At which biaxial strain in the (11-20) plane does the Fermi velocity of NbMoN2 (P-3m1) come to 5.375 ×10⁵ m/s within 0.030 ×10⁵ m/s? This was determined from a series of PBE calculations performed with CP2K 2026.2. Runs are available at 0, +1, +2 and +3 % and at no other settings.

At 0 %, the calculated value is 5.888 ×10⁵ m/s. Since the first run was made at an extreme setting and the value obtained was too high, the remaining settings all lie on one side. Of these, +2 % is the next, and it gives 5.459 ×10⁵ m/s. The last step went in the right direction but not far enough, so the next run was made further on, at +3 %. It gives 5.362 ×10⁵ m/s. As this falls within the tolerance, the search stops, having taken three runs in total.